Using r2SCAN in the unnamed plane-wave code, we searched for the biaxial strain in the (11-20) plane that brings the maximum zone-centre phonon frequency without LO shift of SiC (P3m1) to 880.3 cm⁻¹, with a tolerance of 5.0 cm⁻¹. The set of settings we were able to run comprises -1.5, 0, +1.5 and +3 % and nothing else.

We began at 0 % and obtained 944.0 cm⁻¹. Since the value was above the target and one run alone gave no indication of direction, we tried +1.5 % next and obtained 911.2 cm⁻¹.

A linear estimate from the latest two points places the target at roughly +2.9 %, and the run at the nearest setting, +3 %, returned 878.5 cm⁻¹. This lies within the tolerance, so the search ended here after three runs.